Which of 12 crystals that contain barium has a maximum zone-centre phonon frequency without LO shift of 647.3 cm⁻¹, within 20.0 cm⁻¹? The maximum zone-centre phonon frequency without LO shift is calculated with SevenNet-0 in SevenNet 0.13.0, one candidate at a time. Known mean nearest-neighbour distance of the candidates, from earlier calculations:

| candidate | structure | mean nearest-neighbour distance (Å) |
|---|---|---|
| BaMnBiP | I4/mmm | 2.892 |
| Ba3CdO4 | Amm2 | 2.508 |
| BaAlGaH2O3 | P-62c | 1.951 |
| Ba2NbBiO6 | P4/mmm | 2.279 |
| Ba2NbFeO6 | Amm2 | 2.157 |
| BaLaMn2Sb4 | I4mm | 3.025 |
| BaF2 | fluorite | 2.717 |
| BaPbO3 | R3m | 2.360 |
| Ba2WPbO6 | I4/m | 2.180 |
| BaMnAsP | I4/mmm | 2.672 |
| Ba2ZrRuO6 | Fm-3m | 2.222 |
| Ba2AuPtAs2 | P-6m2 | 2.889 |

Within crystals that contain barium, earlier data link a larger mean nearest-neighbour distance with a lower maximum zone-centre phonon frequency without LO shift in most cases. This guides the choice, and the rule is not applied beyond crystals that contain barium.

1. A first calculation for BaF2 yields 233.2 cm⁻¹.
2. This is too low, so a crystal with a smaller mean nearest-neighbour distance is next: Ba2ZrRuO6, with 2.222 Å. It gives 736.4 cm⁻¹.
3. Linear estimate: a mean nearest-neighbour distance of about 2.310 Å. The nearest remaining candidate, Ba2NbBiO6 (2.279 Å), gives 661.0 cm⁻¹.

The search stops here, since this crystal meets the target. Total: three runs.